Search among titanium vacancies for a target defect formation energy

To find which of 9 titanium vacancies reaches a defect formation energy of 3.19 eV within 0.50 eV, we ran PBE calculations in the unnamed code, one candidate at a time.

The outward shift of the neighbours of each candidate was already known from earlier calculations and is listed below.

\begin{tabular}{lrrr}
\hline
candidate & crystal structure & defect & mean outward shift of neighbours (Å) \\
\hline
TiAl4W & Amm2 & Ti vacancy, cell of 35 atoms & -0.039 \\
NaTi2BiO6 & R3 & Ti vacancy (6-fold site), cell of 29 atoms & 0.290 \\
Ba2ZrTiO6 & Fm-3m & Ti vacancy, cell of 39 atoms & 0.129 \\
Ti3WSi3Ge & Pm & Ti vacancy (next to 2 Ge, 4 Si and 6 Ti), cell of 31 atoms & -0.055 \\
Ba3Ti2TaO9 & P4/mmm & Ti vacancy, cell of 29 atoms & 0.154 \\
Ti2CoNiSi8 & Cmmm & Ti vacancy, cell of 23 atoms & -0.046 \\
YTiSi & P4/nmm & Ti vacancy, cell of 23 atoms & -0.020 \\
Mg2TiO4 & spinel & Ti vacancy, cell of 27 atoms & 0.314 \\
Zr3TiN4 & P4/mmm & Ti vacancy, +0.75\% biaxial strain in the (001) plane, cell of 31 atoms & 0.126 \\
\hline
\end{tabular}

We used a trend from earlier results for titanium vacancies: those with a larger outward shift of the neighbours mostly have a higher defect formation energy. The search began with the Ti vacancy in Ba2ZrTiO6. Its defect formation energy was 14.94 eV. Since the result was too high, we chose the Ti vacancy in Ti3WSi3Ge, with a smaller outward shift of the neighbours (-0.055 Å). Its result was 2.62 eV. From a linear estimate through the last two results, the target lay near an outward shift of the neighbours of -0.046 Å. Of the candidates left, the Ti vacancy in Ti2CoNiSi8 came closest with -0.046 Å. It gave 3.93 eV. No crystal was found. The rule used for the search, together with the results up to that point, placed the required outward shift of the neighbours between -0.055 Å and -0.046 Å. None of the remaining candidates had a value there. Of the crystals computed, the Ti vacancy in Ti3WSi3Ge came closest, with 2.62 eV.